At which biaxial strain in the (001) plane does the strain normal to the plane of NaAlSi (P4/nmm) reach 1.645 %, within 0.200 %? We answer this with a series of SevenNet-0 calculations in SevenNet. Runs were possible at -2, -1, +1 and +2 % and at no other settings, which limits the question to these points.

The first run, at +1 %, gives -1.107 %. The value so far was too low. Because a crystal that is stretched in a plane usually gets thinner across it, the next run used -2 %, which gave 2.172 %.

Because the target lies between the results for -2 % and +1 %, we place the next run at -1 %, which gives 1.050 %. Between -2 % and -1 %, two neighbouring settings, the result crosses 1.645 %, but neither value is close enough to count. The best available is -2 %, which gives 2.172 %. Interpolating linearly between the two suggests that the target would be met at about -1.5 %.

For reference, the runs discussed so far are gathered below in the sequence in which they were performed.

```
strain (%)  normal strain (%)
1                      -1.107
-2                      2.172
-1                      1.050
```